# Searching crystals that contain magnesium for a wanted elastic constant C13

Question for this entry: which of the 10 crystals that contain magnesium reaches an elastic constant C13 of 40 GPa (within 4 GPa)? Each candidate gets its own PBEsol calculation in VASP 6.6.1.

Listing the mean nearest-neighbour distance of each candidate, taken from calculations done before:

| candidate | mean nearest-neighbour distance (Å) |
|---|---|
| MgCdTe2 (R3m) | 2.794 |
| MgAs2O6 (P-42_1m) | 1.799 |
| Cs2Mg2SbP (P4mm) | 3.052 |
| MgCdTe2 (I-42d) | 2.793 |
| MgZnCd2Te4 (P3m1) | 2.738 |
| MgCd3Te2S2 (R3m) | 2.595 |
| MgAl (P4/mmm) | 2.975 |
| MgHgPb2As4 (I-4) | 2.646 |
| MgSiN2 (I-42d) | 1.840 |
| Mg5ZnS6 (P4/mmm) | 2.553 |

For crystals that contain magnesium, earlier results suggest that when the mean nearest-neighbour distance is larger, the elastic constant C13 is mostly lower. That guides my next pick.

Starting with MgCdTe2 (R3m), I get an elastic constant C13 of 27 GPa. That falls short, so I went to a smaller mean nearest-neighbour distance with MgHgPb2As4 (2.646 Å): 40 GPa. That matches 40 GPa within tolerance, so I have my crystal.